For 13 crystals of space group Amm2, the density of states near the Fermi level is not yet known. The crystal that reaches 0.96 states/eV per atom, within 0.02 states/eV per atom, is located by calculating the candidates successively with rSCAN in VASP. These calculations start from structures that had been relaxed with PBE. Known in advance for all candidates is the mean atomic mass, as listed here:

| candidate | mean atomic mass (u) |
|---|---|
| Al2B2SbN3 | 29.9 |
| TaRe2Mo2P5 | 90.0 |
| Ti3CoPd2Ge3 | 70.4 |
| Mg3B5C | 15.4 |
| NbFePb2O6 | 65.9 |
| GaIn3Ag3Au | 116.8 |
| In3B5C | 45.6 |
| Al3B5C | 16.3 |
| Ni5CuBi2 | 96.9 |
| Ni3Cu3Sn2 | 75.5 |
| Zr3CoPd2Ge3 | 84.8 |
| Ba2NbFeO6 | 51.9 |
| PdB3P3 | 33.1 |

Within crystals of space group Amm2, earlier calculations show that a higher density of states near the Fermi level mostly accompanies a higher mean atomic mass. Candidates are chosen with this in mind. The first calculation concerns Mg3B5C, and the result is 0.14 states/eV per atom. This is too low, so a crystal with a higher mean atomic mass is taken next: Ni5CuBi2, whose mean atomic mass is 96.9 u. It gives 0.96 states/eV per atom. With 0.96 states/eV per atom, Ni5CuBi2 reaches the target after two runs.